## Selecting a crystal from crystals that contain cadmium by its longitudinal speed of sound

In this section I try to find which of 12 crystals that contain cadmium has a longitudinal speed of sound of 4.37 km/s to within 0.08 km/s, calculating the longitudinal speed of sound of one candidate after another with WC in SIESTA.

The table below gives the mean nearest-neighbour distance for each candidate, taken from earlier calculations.

```
candidate	mean nearest-neighbour distance (Å)
ZnCd3Se4 (P-43m)	2.54
CdSnSb2 (I-42d)	2.82
CdSe (zinc blende)	2.63
CdHg3Se4 (P-43m)	2.66
CdSe (rock salt)	2.81
Cd3BN3 (P4/mmm)	1.90
Zn3CdO4 (Amm2)	1.97
ZnCdO2 (Cm)	2.03
MgZn2CdO4 (I-42m)	2.01
ZnCd3O4 (P-43m)	2.06
CdO (zinc blende)	2.20
Cd3HgSe4 (P-43m)	2.65
```

The choice of candidates was guided by earlier results for crystals that contain cadmium, which show that those with a larger mean nearest-neighbour distance mostly have a lower longitudinal speed of sound.

Starting with Zn3CdO4, the longitudinal speed of sound comes out as 5.43 km/s.

Because the last result is too high, ZnCd3Se4 was taken next, as its mean nearest-neighbour distance of 2.54 Å is larger, and the calculation gives 3.85 km/s.

This is too low, so the next candidate should have a smaller mean nearest-neighbour distance: CdO, with a mean nearest-neighbour distance of 2.20 Å, which gives 4.52 km/s.

After three runs, the search ends without a match. Judging from the results so far and the rule that guided the search, the crystal we are looking for should have a mean nearest-neighbour distance between 2.20 Å and 2.54 Å, yet none of the candidates still untried falls in that range. The closest result came from CdO, with 4.52 km/s.